**Finding the strain along [001] under uniaxial stress that gives AlGa3O6 (Cm) a set volume per atom**

The task was to find the strain along [001] under uniaxial stress that brought the volume per atom of AlGa3O6 (Cm) to 9.95 Å³, within 0.01 Å³. Calculations were done with LDA in CP2K. The available runs covered -2, -1, 0, +1 and +2 % and no other settings.

The first run, at 0 %, gave 10.03 Å³. Because stretching a crystal usually gives it more volume, and the value so far was too high, we moved to -1 %. It gave 9.99 Å³. Following a straight line through the previous two runs to about -2.0 %, we ran at the nearest setting, -2 %, and obtained 9.96 Å³. This met the target of 9.95 Å³ within the tolerance after three runs in total.